This section determines the biaxial strain in the (0001) plane at which SiGe2Pb (P3m1) attains a density of 5.773 g/cm³, with a tolerance of 0.010 g/cm³. All runs use PBE in VASP. The available runs are limited to -1.5, -0.75, 0, +0.75 and +1.5 %.

Starting at 0 %, we obtain 5.838 g/cm³. At this stage the value is too high. Because stretching a crystal usually lowers its density, the search moves to +0.75 %. The result is 5.773 g/cm³. This lies within the tolerance. The search ends here.